# The strain along a shortest lattice vector under uniaxial stress at which WSeS (single layer) reaches the target band gap

This search looks for the strain along a shortest lattice vector under uniaxial stress at which the band gap of WSeS (single layer) equals 2.006 eV, with a tolerance of 0.008 eV. The calculations are done with GFN1-xTB in tblite. Only the settings -0.75, 0, +0.75 and +1.5 % can be computed.

A first calculation at 0 % yields 2.102 eV. The result lies above the target. To learn which way to move, a second run is made at +0.75 %. It gives 2.050 eV. The last two runs, joined by a straight line, meet the target near +1.38 %. Of the available settings, +1.5 % is closest. It gives 2.003 eV. This is within the tolerance, and the search ends.